Sought: the pressure at which Cs2GePbI6 (P4/mmm) has a lattice parameter c of 11.48 Å, within 0.05 Å. Calculated with PBE in VASP 6.6.1. Runs are possible only at the following settings: 0, 1.5, 3 and 6 GPa.

A first run at 0 GPa yields 12.40 Å.

So far the result is too high, and because pressure usually shortens the lattice parameters, the search moves to 1.5 GPa: 12.08 Å.

By a straight line through the last two runs, the target lies near 4.3 GPa. At 3 GPa, the nearest available setting, the result is 11.85 Å.

A linear estimate through the last two results gives about 5.4 GPa. Nearest available is 6 GPa: 11.50 Å.

That is close enough to the target, so the search stops here.